Hunting through crystals of two elements for a target elastic constant C44

My aim was a crystal with an elastic constant C44 of 217.45 GPa, within 5.00 GPa, chosen from 14 crystals of two elements. I calculated each candidate's elastic constant C44 in turn with PET-OMAD-S in UPET. Earlier calculations already give the mean nearest-neighbour distance of each candidate, and I have collected them in the table below.

| candidate | structure | mean nearest-neighbour distance (Å) |
|---|---|---|
| PdSi | P2_13 | 2.555 |
| Mg2Ag | P6_3/mmc | 2.849 |
| HfPd2 | I4/mmm | 2.770 |
| TaV2 | cubic Laves | 2.635 |
| SiGe7 | P-43m | 2.426 |
| SrPd2 | cubic Laves | 2.907 |
| Mg3Ag13 | P4mm | 2.865 |
| K3Sb | P6_3/mmc | 3.500 |
| NiAs2 | Pa-3 | 2.374 |
| HfO2 | rutile | 2.077 |
| Ge3C5 | P-43m | 1.767 |
| CuMo | P4/mmm | 2.553 |
| ScCu | CsCl type | 2.779 |
| CdTe | rock salt | 2.997 |

For crystals of two elements, earlier results show a clear tendency: a larger mean nearest-neighbour distance mostly comes with a lower elastic constant C44. I let this guide the choice. First up is PdSi, with an elastic constant C44 of 37.63 GPa. The value is too low, so the next candidate has a smaller mean nearest-neighbour distance: Ge3C5, at 1.767 Å, giving 218.99 GPa. This crystal fits the target of 217.45 GPa, and I stopped there after two runs.